Among 11 crystals of two elements, one with a density of 4.07 g/cm³ within 0.40 g/cm³ is the goal. We compute the density candidate by candidate with PBEsol in the unnamed code.

The following table gives the known mean atomic mass of all candidates.

| candidate | structure | mean atomic mass (u) |
|---|---|---|
| Ge9Pb | R3m | 86.1 |
| Cu2Au | cubic Laves | 108.0 |
| NiB | Pnma | 34.8 |
| AlP | rock salt | 29.0 |
| LiBr | rock salt | 43.4 |
| Ta2O5 | Cmmm | 63.1 |
| TiGe | I-4m2 | 60.2 |
| V2O5 | Pmm2 | 26.0 |
| GaS | Pnnm | 50.9 |
| Ni2O3 | R-3c | 33.1 |
| TaIn | CsCl type | 147.9 |

The search draws on a trend among crystals of two elements: in earlier results, those with a higher mean atomic mass mostly show a higher density. First in line is TaIn, with a calculated density of 12.99 g/cm³. Too high, so we pick a crystal with a lower mean atomic mass. The choice is TiGe, at 60.2 u, which gives 6.05 g/cm³. A linear estimate calls for a mean atomic mass of about 35.2 u. The nearest candidate still untried is NiB, at 34.8 u, and its result is 7.34 g/cm³. Against expectation, NiB lands further from the target. The mean atomic mass alone does not govern the result, so we keep searching. To bring the result down, the next candidate is V2O5, whose mean atomic mass of 26.0 u is lower. It gives 4.13 g/cm³. This matches the target of 4.07 g/cm³, and the search stops after four runs.